# A search for a wanted ionisation energy among films that contain germanium

The question is which of 14 films that contain germanium has an ionisation energy of 6.684 eV, within 0.100 eV. The ionisation energy is calculated for one candidate at a time, with PBE in GPAW.

We already have the mean nearest-neighbour distance of each candidate from earlier calculations. The values are as follows.

```
candidate       crystal structure    film  mean nearest-neighbour distance (Å)
ZrGeO4(001)                I4_1/a  10.7 Å                               1.8574
Si3Ge3SnC(010)                 Cm   3.8 Å                               2.1413
BeGeAs2(11-20)                R3m   7.7 Å                               2.2909
CsGeBr3(11-20)                R3m  16.0 Å                               2.7987
SnGeSiC(11-20)                R3m   7.5 Å                               2.0654
ZnGeAsP(11-20)                R3m   4.0 Å                               2.3367
SiGeO4(001)                  P2/c   7.0 Å                               1.7245
CsGeBr2Cl(010)                 Cm  12.0 Å                               2.7225
Ge3TeSeS(010)                  Cm  10.0 Å                               2.5415
Ge2SnPb(11-20)               P3m1   4.5 Å                               2.6825
Mg2Ge(111)           antifluorite  11.1 Å                               2.7399
GeTe(001)                    Pnma   4.3 Å                               2.7890
MgGeO3(001)                  C2/m   5.9 Å                               1.9117
BaGeF6(11-20)                R-3m   7.5 Å                               1.9554
```

Earlier results for films that contain germanium show a pattern. Those with a larger mean nearest-neighbour distance mostly have a lower ionisation energy. This guides our choice among them. The search begins with Mg2Ge(111), which gives 3.302 eV. The result is too low. The search moves to a smaller mean nearest-neighbour distance. The next candidate is ZrGeO4(001), at 1.8574 Å. It yields 7.498 eV. By a straight line through the last two results, the target lies near a mean nearest-neighbour distance of 2.0286 Å. We take SnGeSiC(11-20), whose mean nearest-neighbour distance of 2.0654 Å is closest among those left. It gives 4.477 eV. The last two results define a straight line. That line reaches the target at a mean nearest-neighbour distance of about 1.9134 Å. Of the candidates left, MgGeO3(001) is nearest (1.9117 Å). It yields 6.747 eV. This value is close enough to 6.684 eV. The search is complete after four runs.